This search concerns 10 crystals that contain zinc, of which one with a band gap within 0.06 eV of 0.52 eV is to be found. Each candidate is evaluated separately in FLEUR MaX-R8.1 with PBEsol. For guidance, the mean atomic mass of every candidate, known in advance, is tabulated below.

\begin{tabular}{lrr}
\hline
candidate & structure & mean atomic mass (u) \\
\hline
YZnSi & P-62m & 61 \\
Zn3CdSeS3 & Pm & 60 \\
ZnGa2S4 & I-42m & 48 \\
MgZn3O4 & I-42m & 36 \\
MgZnAsI & P3m1 & 73 \\
Mg3ZnSe4 & R-3m & 57 \\
Zn3In2Pt3 & Pmm2 & 126 \\
Zn2TeSe & R3m & 84 \\
Mn3Zn4Pt & Cmmm & 78 \\
KZnAs & half-Heusler & 60 \\
\hline
\end{tabular}

In earlier results for crystals that contain zinc, the mean atomic mass and the band gap mostly move in opposite directions: a higher mean atomic mass goes with a smaller band gap. This trend is used in selecting the next candidate. Zn3In2Pt3 was calculated first and yielded 0.00 eV. Being below the target, the result points to a lower mean atomic mass. For Zn2TeSe (mean atomic mass 84 u), the calculation gave 0.51 eV. This is within the tolerance of the target, so this crystal is the one sought, and the search was ended after two runs.